Matching the transverse strain of Na2CaIN (P4/mmm) to a target by changing the strain along [100] under uniaxial stress

Calculations with PBE in the unnamed plane-wave code are used to find at which strain along [100] under uniaxial stress the transverse strain of Na2CaIN (P4/mmm) comes to -0.28 %, within 0.05 %. Only the settings -3, -1.5, +1.5 and +3 % can be used.

We start at -1.5 %. The result is 0.27 %. The value so far is too high. Since a crystal that is stretched in one direction usually shrinks across it, the next setting is +3 %. It gives -0.53 %.

A linear estimate from the last two runs puts the target near +1.6 %. We run at +1.5 %, the closest setting, and get -0.27 %. This lies within the tolerance. The search stops here, after three runs.